**B2SbAs (P-4m2): which biaxial strain in the (001) plane gave the density we were after**

The question was at which biaxial strain in the (001) plane the density of B2SbAs (P-4m2) would reach 5.973 g/cm³, within 0.010 g/cm³, and we answered it with PBEsol calculations in Quantum ESPRESSO 7.5. Only the settings -2.25, -1.5, -0.75 and 0 % are admissible for the calculations.

The first run, at 0 %, gave 5.777 g/cm³. At this point the value was too low. We knew that stretching a crystal usually lowers its density, so we moved to -1.5 %, which gave 5.903 g/cm³. A straight line through the last two runs reached the target at about -2.33 %. The nearest setting available was -2.25 %, and it gave 5.969 g/cm³. This result was close enough to the target of 5.973 g/cm³, and the search ended after three runs.